We want the thickness of a film with (001) faces at which CaTe (rock salt) has a band gap of 1.624 eV. A deviation of up to 0.009 eV is acceptable. The calculations use PBEsol in Quantum ESPRESSO. The allowed settings are 9.4, 12.6, 15.7 and 18.9 Å, and no others.

Start with a run at 12.6 Å. This gives 1.552 eV. This is too low. One run alone does not tell us which way to go, so we try 18.9 Å. It gives 1.450 eV.

Going that way made things worse. So we go the other way, to 9.4 Å, and obtain 1.625 eV. The result agrees with the target 1.624 eV within the tolerance. We stop after three runs.